# Finding the pressure that gives ZnSe (zinc blende) the wanted minimum direct gap

The goal is a minimum direct gap of 1.209 eV for ZnSe (zinc blende), within 0.005 eV. We change the pressure and calculate the minimum direct gap with PBE, using Quantum ESPRESSO. Only the settings 0, 0.5, 1 and 1.5 GPa can be used for the runs.

The search starts at 0 GPa, with a result of 1.143 eV. The first run used the setting at one end of the range, and its value is too low. Only settings on one side are left. The next run uses 0.5 GPa. It gives 1.175 eV. From the last two runs, a straight line points to about 1.03 GPa. We use 1 GPa, the nearest available setting. The result is 1.207 eV. That meets the target of 1.209 eV. No more runs are needed.